Which of 14 films that contain germanium reaches an ionisation energy of 4.98 eV, within 0.10 eV? We answer by computing candidates in turn with WC in SIESTA. All structures had been relaxed with PBE before these calculations. Earlier calculations give the band gap of each candidate, as listed below.

| candidate | crystal structure | film | band gap (eV) |
|---|---|---|---|
| SiGe3Sn2(11-20) | P3m1 | 6.4 Å, H-capped | 1.1 |
| SiGeO4(100) | Cmmm | 12.3 Å | 2.4 |
| Ge2N2O(010) | Cmc2_1 | 11.7 Å | 1.6 |
| SiGe(110) | zinc blende | 15.9 Å, H-capped | 0.9 |
| Si5Ge(11-20) | P3m1 | 3.9 Å, H-capped | 2.1 |
| ZnGeAsP(11-20) | R3m | 4.0 Å | 1.1 |
| Si4Ge2SnC3(11-20) | R3m | 3.5 Å | 0.6 |
| Ge2SnTe2S(010) | Cm | 8.4 Å | 0.8 |
| CaMgGe(110) | half-Heusler | 14.4 Å | 0.7 |
| K2Au2GeSe4(010) | Fddd | 14.0 Å | 1.4 |
| SiGe5(010) | Imm2 | 6.1 Å, H-capped | 1.3 |
| Si2Ge2SnC(100) | Imm2 | 3.8 Å | 0.8 |
| ZrGeO4(010) | P2_1/m | 7.4 Å | 3.2 |
| Ge3N4(0001) | P6_3/m | 6.2 Å | 0.9 |

The choice of candidates follows a trend in earlier results for films that contain germanium. There, a larger band gap mostly comes with a higher ionisation energy.

1. ZrGeO4(010) is calculated first. The result is 7.02 eV.
2. This exceeds the target. The next candidate has a smaller band gap. We choose Si5Ge(11-20), with 2.1 eV, which yields 5.04 eV.

This lies within the tolerance, so this crystal is the one looked for.